**Volume per atom across a set of crystals of three elements**

Among 12 crystals of three elements, a crystal with a volume per atom within 0.600 Å³ of 15.631 Å³ is sought. Each candidate is calculated in turn with r2SCAN, using VASP.

The mean atomic mass of each candidate is already known and is listed below.

```
candidate         structure  mean atomic mass (u)
CaMnO3     cubic perovskite                    29
MgTiO3                 P4mm                    24
SiGeO4               P222_1                    27
RbBS3                P2_1/c                    38
Ga3InP4                P3m1                    56
In3P2N                   Pm                    70
Al3AsSe3                R3m                    56
Zn3CdO4                Amm2                    47
K2LiF6                P-62m                    22
CaLiBr3    cubic perovskite                    57
TiSnS4               P222_1                    49
ZrTa3Si4             Cmc2_1                    93
```

Among crystals of three elements, a higher mean atomic mass has mostly gone with a larger volume per atom in earlier results, and the search uses this as a guide.

Starting with TiSnS4, the result is 26.947 Å³. Being above the target, this calls for a lower mean atomic mass. K2LiF6, at 22 u, gives 13.763 Å³. Joining the last two results by a straight line gives about 26 u as the mean atomic mass for the target. SiGeO4, with 27 u, is nearest among those left and gives 15.347 Å³. This crystal meets the target of 15.631 Å³ within the tolerance, and the search stops.